Calculations with SevenNet-l3i5 in SevenNet 0.13.0 are used to find the pressure at which RuP2 (Pnnm) has a volume per atom of 13.987 Å³, to within 0.040 Å³. No settings other than 0, 4, 8 and 12 GPa were considered in the runs.

A first run at 0 GPa gives 14.738 Å³. It is known that pressure lowers the volume per atom. As the current value is too high, 8 GPa is run next and gives 14.198 Å³.

The target is estimated at about 11.1 GPa by a straight line through the last two points. A run at 12 GPa, the nearest available setting, gives 13.965 Å³. This result lies within the tolerance, so no further runs are made.